The question is simple: for which thickness of a film with (001) faces does the band gap of CaSe (rock salt) come to 2.17 eV, within a margin of 0.01 eV? Calculations with LDA in CP2K supply the answer. Before any of these values were calculated, the structures were relaxed using r2SCAN. Any answer has to come from a short list, since runs are available at 5.9, 8.8, 11.8 and 14.7 Å and nowhere in between.

Starting at 5.9 Å, we obtain 2.35 eV.

The search began at an extreme setting, and the result came out too high. That leaves settings on one side only. Trying 11.8 Å next gives 2.11 eV.

Since the results at 5.9 Å and 11.8 Å bracket the target, we try 8.8 Å, which sits between them, and obtain 2.17 eV.

That lies within the tolerance, and no further runs are needed.